The question here: at what shear strain between [010] and [100] does the mean nearest-neighbour distance of GeO2 (Pbcn) reach 1.861 Å, within 0.001 Å? We answer it with PET-MAD-S 1.6 calculations in UPET 0.3.1. Keep in mind that the runs are limited to 0, +1.5, +3 and +4.5 %.

A first run at 0 % comes out at 1.868 Å. We started at the edge of the range and landed too high. From here the search can only go one way, so we try +1.5 %. This gives 1.866 Å. From a linear estimate, the target should lie near +5.3 %. The closest setting available is +4.5 %, giving 1.855 Å. A linear estimate from the last two points puts the target near +2.9 %, so we run at +3 %, the closest setting, and get 1.861 Å. That meets the target, so we stop after four runs.